Finding the biaxial strain in the (0001) plane at which Al4Se3S (P3m1) has the density we want

The goal is a density of 3.170 g/cm³ for Al4Se3S (P3m1), within 0.006 g/cm³. We look for the biaxial strain in the (0001) plane that gives it. The runs use PET-MAD-S 1.6+D3(BJ) in UPET 0.3.1. Nothing between the listed points is computed. The available settings are -0.8, 0, +0.8 and +1.6 %.

We start at 0 %. The result is 3.250 g/cm³. The value came out too high. What we know is that stretching a crystal usually lowers its density. So +1.6 % is the sensible next step. It gives 3.174 g/cm³. That is close enough to the target. The search took two runs.